For LaNi2 (cubic Laves), the aim is to find the biaxial strain in the (001) plane at which the mean nearest-neighbour distance comes to 2.63 Å within 0.01 Å. Calculations with PET-OMAD-S, carried out in UPET, settle the matter. Runs are possible at no settings other than -4.5, -3, -1.5 and 0 %, so the question can be answered only to within the spacing of this set.

Starting at 0 %, one obtains 2.70 Å. It is known that stretching a crystal usually moves its atoms apart. With the current value too high, this fixes the side on which the search must continue, and the run with −1.5 % returned 2.67 Å. A linear estimate from the last two results places the target at about −3.5 %, so the next run is made at −3 %, the closest setting available, and gives 2.63 Å. The result falls within the tolerance of the target, and the search is complete after three runs.